This experiment determines, with PBE in VASP 6.6.1, the biaxial strain in the (001) plane at which Sr2ZrHfO6 (P4/mcc) has a volume per atom within 0.020 Å³ of 14.222 Å³. The available settings are limited to -0.75, 0, +0.75 and +1.5 %, and each run uses one of these.

First setting: 0 %. Result: 14.056 Å³. The current result is too low. It is known that stretching a crystal usually gives it more volume, so the search moves to +1.5 %, where the value is 14.374 Å³.

The last two runs, joined by a straight line, place the target at about +0.78 %. At +0.75 %, the nearest setting available, the result is 14.213 Å³. This is within the tolerance, and the search ends.